Here we search among 14 crystals that contain boron for a crystal with a density of 2.244 g/cm³, give or take 0.200 g/cm³. Each candidate is calculated separately with PBE in the unnamed code. The table below gives the mean atomic mass of each candidate, a value we already know before the search begins.

| candidate | mean atomic mass (u) |
|---|---|
| NaB3 (R-3m) | 14 |
| Al3B2Sb (P-6m2) | 37 |
| B2SbP3 (P4/mmm) | 39 |
| SrB (P2_13) | 49 |
| TiMoBC2 (P6mm) | 36 |
| PdRu2B4 (P3m1) | 50 |
| CsB3 (P6_3/mmc) | 41 |
| Ga2BAs3 (Cc) | 63 |
| TlBTe2 (P-6m2) | 118 |
| B2Bi3 (R-3m) | 130 |
| Si3B (Cu3Au type) | 24 |
| Ga3BSb2 (P3m1) | 77 |
| Zr7B (R-3m) | 81 |
| BeB2P3 (C2) | 21 |

To choose among the candidates, we rely on earlier results for crystals that contain boron. In those, a higher mean atomic mass has mostly been accompanied by a higher density.

To get started, we calculate CsB3 and obtain 3.963 g/cm³. To bring the value down toward the target, we pick a crystal with a lower mean atomic mass, namely NaB3 with 14 u. It yields 1.927 g/cm³. From a linear estimate based on the last two results, the target lies at a mean atomic mass of about 18 u. Among those left, BeB2P3 is nearest (21 u) and gives 2.449 g/cm³. This is where the search finishes, and it finishes without finding the crystal we wanted. From what we have learned so far, and following the rule behind the search, its mean atomic mass ought to fall between 14 u and 21 u. None of the remaining candidates has a mean atomic mass in that interval, so no further runs are needed. For reference, the best result came from BeB2P3, at 2.449 g/cm³.